A search among point defects in crystals that contain oxygen for a chosen substitution energy

The question was which of 10 point defects in crystals that contain oxygen has a substitution energy of 2.03 eV, within 0.08 eV. The substitution energy had to be calculated with PET-OMat-S in UPET 0.3.1 for one candidate at a time. The following table gives the change in volume per atom of the candidates, taken from earlier calculations.

| candidate | crystal structure | defect | change in volume (%) |
|---|---|---|---|
| SiO2 | R32 | Al-doped, cell of 27 atoms | 2.46 |
| GaInO3 | P6_3/mmc | Zn-doped, cell of 30 atoms | 0.96 |
| Sr3SnO | Pm-3m | P-doped, cell of 35 atoms | −1.30 |
| Ga3InCu4O8 | P2/m | Hg-doped, cell of 32 atoms | 2.15 |
| Y2TaNbO8 | C2 | Zr-doped, cell of 24 atoms | −2.81 |
| ScBiTeO2 | I4mm | Ge-doped, cell of 25 atoms | −1.59 |
| Sr2TiTaO6 | I4/m | Nb-doped, cell of 40 atoms | 0.10 |
| BaCu2O2 | I4_1/amd | Cs-doped, cell of 30 atoms | 2.21 |
| Cu2GeO4 | I4_1/amd | Ga-doped, cell of 28 atoms | −0.11 |
| ZrHfO4 | P-4m2 | Y-doped, cell of 24 atoms | 1.80 |

To choose the next candidate, I relied on earlier results for point defects in crystals that contain oxygen: those with a larger change in volume per atom mostly show a higher substitution energy.

1. The search began with Hg-doped Ga3InCu4O8, which gave 1.45 eV.
2. This value is too low. A larger change in volume per atom was called for, so I chose Al-doped SiO2, at 2.46 %, which gave 2.03 eV.

This crystal is therefore the one sought, found after two runs.